Among 12 crystals that contain sulfur, a crystal with a maximum zone-centre phonon frequency without LO shift of 363 cm⁻¹, to within 20 cm⁻¹, was sought. Candidates were calculated one after another with r2SCAN, using the unnamed code. For each candidate, the volume per atom obtained in earlier calculations is listed in the table that follows.

| candidate | structure | volume per atom (Å³) |
|---|---|---|
| Cu3AsSe3S | R3m | 20.60 |
| Li2BeSnS4 | I-4 | 19.72 |
| CdS | rock salt | 20.27 |
| Bi2SO2 | Pnnm | 18.06 |
| CuCSN | R3m | 16.96 |
| GaInCu2S4 | I-4 | 19.87 |
| Mg2Zn3SeS4 | I-4m2 | 21.39 |
| Hg2TeS | R3m | 30.66 |
| Hg2TeS | P4/mmm | 24.86 |
| Cd6SeS5 | P3m1 | 25.95 |
| Zn3HgS4 | Pm | 21.04 |
| LiYS2 | I-42d | 25.55 |

For crystals that contain sulfur, previous results indicated that the volume per atom and the maximum zone-centre phonon frequency without LO shift mostly moved in opposite directions, those with a larger volume per atom having a lower maximum zone-centre phonon frequency without LO shift. This informed the selection. The first candidate was GaInCu2S4, whose maximum zone-centre phonon frequency without LO shift came out as 341 cm⁻¹. To raise the result, a candidate with a smaller volume per atom was selected, namely Bi2SO2 (18.06 Å³). It gave 547 cm⁻¹. A linear estimate based on the last two results gave a volume per atom of about 19.68 Å³. The candidate Li2BeSnS4, with 19.72 Å³, was closest and resulted in 509 cm⁻¹. The search ended without a match. The results so far, together with the rule that guided the search, placed the volume per atom of the wanted crystal between 19.72 Å³ and 19.87 Å³, but none of the untried candidates had a volume per atom in that range. The closest result was that of GaInCu2S4, at 341 cm⁻¹.